We're looking among 11 crystals that contain selenium for one with a density of states near the Fermi level of 0.57 states/eV per atom, give or take 0.02 states/eV per atom. Each candidate is calculated with MS2 in VASP, one after the other. We took the structures as relaxed with rev-vdW-DF2 and then ran the calculations on them. The table gives the mean atomic mass for each candidate, which we have already.

```
candidate	structure	mean atomic mass (u)
ReSnSe2S2	P3m1	88
ZrTaTeSe3	P3m1	106
ReMoSeS3	P3m1	76
RePbSe2S2	P3m1	103
TaReTeSe3	P3m1	122
Ga2TeSe2	R3m	85
ReSnSe2S2	P2/m	88
TaWTeSe3	P3m1	122
WSnSeS3	P3m1	80
ZrWSeS3	P3m1	75
TaMoTeSe3	P3m1	107
```

The choice is guided by earlier results for crystals that contain selenium, in which a higher mean atomic mass mostly came with a higher density of states near the Fermi level.

1. Let's begin with TaWTeSe3. Its density of states near the Fermi level is 0.60 states/eV per atom.
2. The value is above the target, so we move to TaMoTeSe3, with its lower mean atomic mass of 107 u. It gives 0.59 states/eV per atom.

That is within the tolerance, so this crystal is the one we were looking for, found after two runs.